# Looking through point defects in crystals that contain tin for a given maximum gap near the Fermi level

The goal is a maximum gap near the Fermi level of 0.37 eV, within 0.06 eV, found among 10 point defects in crystals that contain tin. The maximum gap near the Fermi level of each candidate is calculated in turn with r2SCAN in GPAW 26.7.0.

For reference, the table below gives the distance to the site's neighbours of the candidates, taken from earlier calculations.

| candidate | crystal structure | defect | mean distance to neighbours (Å) |
|---|---|---|---|
| ZrSn2S6 | – | 16.7% P, sheet | 2.65 |
| ZnSnAs2 | I-42d | 6.25% S | 2.55 |
| Si5Sn | P3m1 | As-doped, cell of 24 atoms | 2.43 |
| GeSnTeS | R3m | 14.3% P | 2.80 |
| Zn2SiSnN4 | Pc | 25% Al | 1.89 |
| Si3Sn | R3m | 14.3% As | 2.43 |
| SiGe2Sn | P-4m2 | 25% Ga | 2.47 |
| SnC | zinc blende | Bi-doped, cell of 32 atoms | 2.35 |
| Tl2SnAs2S6 | P-3 | Pb-doped, cell of 33 atoms | 2.65 |
| Si2GeSnO8 | Cmm2 | 6.25% H | 1.99 |

The choice is guided by earlier results for point defects in crystals that contain tin. There, crystals with a larger distance to the site's neighbours mostly had a smaller maximum gap near the Fermi level.

The first candidate is GeSnTeS with 14.3% P. Its maximum gap near the Fermi level comes out at 0.29 eV.

The result is too low. We move to ZrSn2S6 with 16.7% P, whose distance to the site's neighbours is smaller at 2.65 Å, and get 0.35 eV.

This crystal meets the target, and we stop.